## Finding a crystal with a target formation energy among crystals that contain aluminium

Suppose we need a formation energy of -0.48 eV/atom, within 0.03 eV/atom, and have 15 crystals that contain aluminium to choose from. Using PET-OMat-S in UPET 0.3.1, we calculate the formation energy of one candidate after another. Earlier calculations give the mean nearest-neighbour distance of each candidate:

| candidate | structure | mean nearest-neighbour distance (Å) |
|---|---|---|
| La12AlGaAs2 | I4/mmm | 3.44 |
| Al7Cd | P4/mmm | 2.85 |
| MnAlGa2 | Heusler | 2.78 |
| Al2GaInSb4 | I-42m | 2.72 |
| YAl8Cu4 | I4/mmm | 2.63 |
| AlCu7 | Fm-3m | 2.58 |
| Al2GaInP4 | P-4m2 | 2.41 |
| Al2CoNi | I4/mmm | 2.47 |
| Ta2AlCo8Ir | Cm | 2.53 |
| Sc2Al3InN6 | C2/m | 2.00 |
| Al2GaPd2Pt | Cmmm | 2.66 |
| AlNi4 | I4/m | 2.47 |
| Al2Os | Immm | 2.58 |
| Ti6AlGaC2 | P4/mmm | 2.26 |
| Zn2AlAgTe4 | I-42m | 2.68 |

We can use a trend from earlier results: in crystals that contain aluminium, a larger mean nearest-neighbour distance usually comes with a higher formation energy. First comes Al7Cd: 0.07 eV/atom. That is too high, so the next crystal should have a smaller mean nearest-neighbour distance: Ti6AlGaC2, with 2.26 Å. It gives -0.64 eV/atom. Draw a straight line through the last two results: it reaches the target at a mean nearest-neighbour distance of about 2.39 Å. Among those left, Al2GaInP4 with 2.41 Å is nearest. Its result is -0.47 eV/atom. This crystal meets the target within the tolerance, and the search ends after three runs.